The task is to find, among 9 films with (110) faces, a crystal whose ionisation energy is 6.13 eV within 0.08 eV. We use PBE in CP2K 2026.2 and calculate one candidate after the other. The structures used here come from an earlier relaxation with PBEsol.

The table below lists the band gap for each candidate, taken from earlier calculations.

```
candidate       crystal structure                   film  band gap (eV)
Sn3Se3S2O(110)                  –  8 Å, O at the surface          0.618
GaInP2(110)                 I-42d                  6.0 Å          0.609
CsRbNiF6(110)               F-43m                  9.2 Å          1.581
ZrHfO4(110)                I4_1/a                  3.6 Å          3.745
TaCrO4(110)                I4_1md                  4.7 Å          1.040
Mg2P2O7(110)                 C2/m                 10.0 Å          4.874
PdPtS2(110)                  Pmm2                 12.1 Å          0.213
Sc2Si2O7(110)                C2/m                 15.2 Å          4.059
TiO2(110)                I4_1/amd                  4.0 Å          1.897
```

We pick candidates with one trend in mind. In earlier results for films with (110) faces, a larger band gap mostly came with a higher ionisation energy.

Our first run is for PdPtS2(110), which gives 5.29 eV. Too low. Next is TiO2(110), whose band gap is larger, at 1.897 eV. Its result is 5.98 eV. We need a higher result, which points to a larger band gap. ZrHfO4(110), with 3.745 eV, gives 6.17 eV. This is within the tolerance, so this crystal is the one we were looking for.